Finding a set band gap among sheets that contain hafnium

Among 13 sheets that contain hafnium, which one has a band gap of 0.375 eV, within 0.040 eV? PBE+D3(BJ) calculations in the unnamed plane-wave code are run for one candidate at a time. From earlier calculations, the candidates have the following values of mean nearest-neighbour distance.

| candidate | form | mean nearest-neighbour distance (Å) |
|---|---|---|
| Hf4PtSe2S8 | single layer | 2.516 |
| Hf4Te6SeS | single layer | 2.738 |
| Hf3Se2S4 | single layer | 2.566 |
| Zr3Hf2S10 | single layer | 2.552 |
| ZrHf2S6 | 2 layers | 2.544 |
| HfSe2 | 5 layers | 2.671 |
| ZrHf2Se6 | 2 layers | 2.673 |
| HfPtTe2Se2 | single layer | 2.623 |
| Zr2HfSe6 | 2 layers | 2.675 |
| ZrHfSn2S8 | single layer | 2.539 |
| Hf2Se3S3 | single layer | 2.450 |
| ZrHf2Se4S2 | 2 layers | 2.599 |
| HfTeSe | single layer | 2.741 |

For sheets that contain hafnium, earlier results indicate that the band gap is mostly smaller where the mean nearest-neighbour distance is larger. The search uses this to decide which candidate to try.

Zr2HfSe6 is calculated first. It gives 0.304 eV.

This is too low. The next candidate is HfSe2, whose mean nearest-neighbour distance is smaller, at 2.671 Å. It gives 0.345 eV.

This crystal meets the target. Done.